The density of crystals of two elements and the search for a target value

The question in this part is which of 13 crystals of two elements has a density of 2.592 g/cm³, within 0.300 g/cm³, where the density is calculated for one candidate at a time with PBE in the unnamed code. Since the mean atomic mass is already available for every candidate, it is given in the following table.

| candidate | mean atomic mass (u) |
|---|---|
| SiO (zinc blende) | 22.04 |
| OsGe7 (Fm-3m) | 87.33 |
| Rh2Ir (P-6m2) | 132.68 |
| TlCo2 (fluorite) | 107.42 |
| Si2C3 (P-3m1) | 18.44 |
| AlH3 (Immm) | 7.50 |
| Si2Sn (Imma) | 58.29 |
| ZnO (rock salt) | 40.69 |
| GeBi2 (rutile) | 163.53 |
| NaOs (Pmmn) | 106.61 |
| OsO3 (Im-3m) | 59.56 |
| BeGa3 (P4/mmm) | 54.55 |
| MoSi5 (P4/mmm) | 39.40 |

Previous results for crystals of two elements reveal a tendency for a higher mean atomic mass to accompany a higher density, and the candidates were chosen with this in mind.

1. The first calculation was done for Si2Sn, and the result is 3.900 g/cm³.
2. As this is too high, a crystal with a lower mean atomic mass was needed, so MoSi5 (mean atomic mass of 39.40 u) came next and gave 3.076 g/cm³.
3. The last two results give a straight line that reaches the target at a mean atomic mass of roughly 28.30 u, and SiO, whose mean atomic mass of 22.04 u is nearest among those left, gives 2.539 g/cm³.

This meets the target of 2.592 g/cm³ within the tolerance, so the search ends with this crystal after three runs.